To find the biaxial strain in the (111) plane that brings the density of Ti (fcc) to 4.556 g/cm³ (within 0.007 g/cm³), I ran a series of MEAM calculations with LAMMPS. You can't pick an arbitrary value here. Runs are possible only at -0.8, 0, +0.8 and +1.6 %.

I started at 0 %, which gives 4.503 g/cm³. The value so far is too low. Since stretching a crystal usually lowers its density, the next setting to try is -0.8 %, and that gives 4.551 g/cm³. The result is within the tolerance around the target, which ends the search after two runs.